Target volume per atom: 20.70 Å³, within 0.90 Å³. Candidates: 9 crystals of space group Cmcm that contain antimony. Calculated one by one, PET-OMat-S, UPET.

Each candidate's mean atomic mass is already available. Here it is.

| candidate | mean atomic mass (u) |
|---|---|
| Na2AuSb | 91.2 |
| K4Sb3 | 74.5 |
| Sb3N5 | 54.4 |
| AlSb | 74.4 |
| PbSbClO2 | 79.3 |
| ZrSbH3 | 43.2 |
| BiSbSe4 | 107.8 |
| TaSbO5 | 54.7 |
| FeSb | 88.8 |

Earlier results on crystals of space group Cmcm that contain antimony: mean atomic mass and volume per atom mostly rise together. A higher mean atomic mass usually means a larger volume per atom. This guides which candidate to try.

Started with AlSb. Got 24.68 Å³. Over target, so lower mean atomic mass next. Candidate Sb3N5, mean atomic mass 54.4 u. Result: 14.11 Å³. This is below the target, so a crystal with a higher mean atomic mass is next: TaSbO5, with 54.7 u. It gives 18.78 Å³. End of search. Going by the results and the rule used, the mean atomic mass we want is between 54.7 u and 74.4 u. No candidate left to try is in that window. Nearest so far: TaSbO5 (18.78 Å³).